Which of 13 crystals that contain phosphorus had a minimum direct gap of 0.677 eV, within 0.100 eV? To find out, we calculated the minimum direct gap of one candidate at a time, using PBE in CP2K 2026.2. We did not relax the structures in this step. They had already been relaxed with PBEsol. The mean atomic mass of each candidate was known beforehand and is listed below.

| candidate | mean atomic mass (u) |
|---|---|
| Al5As3P2 (Cm) | 42.2 |
| AlIn5As2P4 (Cm) | 72.9 |
| Al2GaInP4 (P3m1) | 45.3 |
| BaPI (Cc) | 98.4 |
| AlGaIn2As2P2 (Fmm2) | 67.3 |
| BaNaP (P-62m) | 63.8 |
| Ga2In3AsP4 (Imm2) | 68.3 |
| AlPO4 (I-4) | 20.3 |
| PbPN3 (Amm2) | 56.0 |
| B6PN5 (R3) | 13.8 |
| Al2Ga2As3P (Cm) | 56.1 |
| In6AsP5 (Cm) | 76.6 |
| Al3Ga2As3P2 (R3m) | 50.7 |

Our choice was guided by earlier results for crystals that contain phosphorus. In those, a higher mean atomic mass had mostly come with a smaller minimum direct gap.

The search started with Ga2In3AsP4. The calculation gave 0.560 eV.

The result was below the target. We therefore picked AlGaIn2As2P2, with a lower mean atomic mass of 67.3 u, and got 0.724 eV.

This was the crystal we had been looking for, so the search stopped here.